Sought here is a crystal among 15 crystals that contain gallium with an estimated Vickers hardness of 6.1 GPa, within 0.4 GPa. Values come from PBEsol in VASP 6.6.1, one candidate at a time.

Listed below is the bulk modulus for each candidate, taken from earlier calculations.

```
candidate          bulk modulus (GPa)
AlGaInP3 (Cm)                    79.0
AlGa2AsP2 (Cm)                   80.3
GaIn3As4 (Pmm2)                  58.2
GaAlAs2 (P-4m2)                  71.0
GaIn3Sb3P (Pm)                   48.3
Ga3AsPN (Imm2)                   97.2
Ga3InP4 (P-43m)                  78.8
Al2GaAsP2 (Cm)                   81.0
Ga3InN4 (P-4m2)                 172.2
AlGaIn2Sb4 (R3m)                 46.9
GaInSbP (Pmm2)                   57.5
Ga4AsN3 (P-43m)                 136.4
AlGaB2As4 (P-42m)                95.9
GaIn4As5 (R3m)                   57.3
AlGa2BN4 (P-42m)                226.3
```

The choice is guided by earlier results for crystals that contain gallium: where the bulk modulus is higher, the estimated Vickers hardness is mostly higher too.

A first calculation, for AlGaB2As4, returns 9.6 GPa.

Since the result exceeds the target, GaIn3As4 follows, with a lower bulk modulus of 58.2 GPa, and yields 4.3 GPa.

From the last two results, a straight line points to a bulk modulus near 71.0 GPa. Running GaAlAs2, at 71.0 GPa, gives 6.2 GPa.

This is the crystal that was looked for. It meets 6.1 GPa, and the search needed three runs.